Determination of the share of Zn replaced by Mg at which ZnO (zinc blende) reaches a target Young's modulus

The question is at which share of Zn replaced by Mg the Young's modulus of ZnO (zinc blende) equals 117.74 GPa, to within 0.80 GPa. It is answered by PBE calculations carried out in VASP 6.6.1. Runs are available only at the following settings: 0, 25, 50, 75 and 100 %.

The initial calculation at 0 % yields 110.56 GPa.

First run: boundary setting, value too low. Consequently only one direction is open. The next run, with 50 %, returns 117.70 GPa. This meets the target within the tolerance, which concludes the search.